The biaxial strain in the (001) plane at which Zr3TiO8 (I-42m) has a strain normal to the plane of 0.3 % (tolerance 0.1 %) is determined from a series of rigid-ion Morse calculations with LAMMPS 22 Jul 2025. Calculations are available only at -1.5, -0.75, +0.75 and +1.5 %.

The first run, at −1.5 %, gives 0.6 %.

The result is too high. The next setting, +0.75 %, was taken on the side indicated by the fact that a crystal that is stretched in a plane usually gets thinner across it. It gave −0.3 %.

By a linear estimate from the two latest runs, the target lies at about −0.75 %. The run is made at −0.75 %, the nearest possible setting, and gives 0.3 %.

This meets the target within the tolerance. No further runs were made.